This memo reports a search among 11 crystals that contain zirconium for one with a formation energy of -3.4349 eV/atom, to within 0.0600 eV/atom. Candidates are calculated one after another with r2SCAN using GPAW.

From earlier calculations, the mean nearest-neighbour distance of each candidate is:

\begin{tabular}{lr}
\hline
candidate & mean nearest-neighbour distance (Å) \\
\hline
ZrTi3Si8 (Amm2) & 2.505 \\
Zr5TiN6 (Pmmm) & 2.245 \\
NaLaZr2O6 (P4/mmm) & 2.212 \\
ZrNbSiC (R3m) & 2.359 \\
ZrTa3Si8 (Amm2) & 2.523 \\
ZrTiNb2Si8 (C222) & 2.560 \\
ZrWSn2Se4S4 (C2/m) & 2.537 \\
Zr6FeTe2 (P-62m) & 2.807 \\
Zr2Si3Ge (C2) & 2.673 \\
ZrTi3S8 (P-4m2) & 2.398 \\
Zr2CN (P3m1) & 2.302 \\
\hline
\end{tabular}

For crystals that contain zirconium, earlier results link a larger mean nearest-neighbour distance to a higher formation energy in most cases. The choice of candidates follows that trend.

1. The first candidate is ZrTi3Si8, and its formation energy comes out as -0.5602 eV/atom.
2. The value is above target. A smaller mean nearest-neighbour distance should help, so NaLaZr2O6 (mean nearest-neighbour distance 2.212 Å) was run next and gives -3.4416 eV/atom.

Since this crystal fits, the search stops after two runs.